The band gap of crystals that contain aluminium and the selection of a candidate

In this section, 14 crystals that contain aluminium were searched for one with a band gap of 4.181 eV to within 0.100 eV. The runs were made one after another with HSE06@PBE in GPAW. Before these calculations, the structures had been relaxed with a different method, PBEsol. Already known for all candidates was the mean atomic mass, as shown in the following table.

| candidate | structure | mean atomic mass (u) |
|---|---|---|
| MgHfAl2O6 | P4/mmm | 35.3 |
| Al2GaAsP2 | I-4m2 | 43.4 |
| Y5AlN6 | P31m | 46.3 |
| Al2GaInN4 | Pmm2 | 36.8 |
| Al7GaN8 | Cm | 23.2 |
| Y2Al4GaInN8 | C2/m | 36.4 |
| AlSbO4 | P3_221 | 35.5 |
| Al4GaBi3O12 | R3 | 49.8 |
| Al4N3F3 | C2 | 20.7 |
| AlAgO2 | R-3m | 41.7 |
| AlCl2 | Pnna | 32.6 |
| Al3InP4 | I-42m | 40.0 |
| Y3Al2GaN6 | P3m1 | 39.5 |
| Al2Ga4SbAs5 | Cm | 69.1 |

Earlier results for crystals that contain aluminium had shown that those with a higher mean atomic mass mostly had a smaller band gap, and this guided the choice.

1. For Al2Ga4SbAs5, the first candidate, the band gap was 0.876 eV.
2. The result fell short of the target, and a candidate with a lower mean atomic mass was chosen, Al2GaInN4 at 36.8 u. This gave 2.969 eV.
3. This was too low, so a crystal with a lower mean atomic mass was taken next: Al4N3F3, whose mean atomic mass was 20.7 u. It gave 4.478 eV.
4. A straight line through the two most recent results met the target at a mean atomic mass of about 23.9 u. Since Al7GaN8 came nearest with 23.2 u, it was taken next and gave 5.193 eV.
5. The result for Al7GaN8 moved away from the target, against the rule of thumb, so the mean atomic mass was not all that counted. The search went on. As the value was above the target, AlCl2 was calculated next, having a higher mean atomic mass, 32.6 u. It gave 4.197 eV.

This crystal was therefore the one sought, and the search ended after five runs.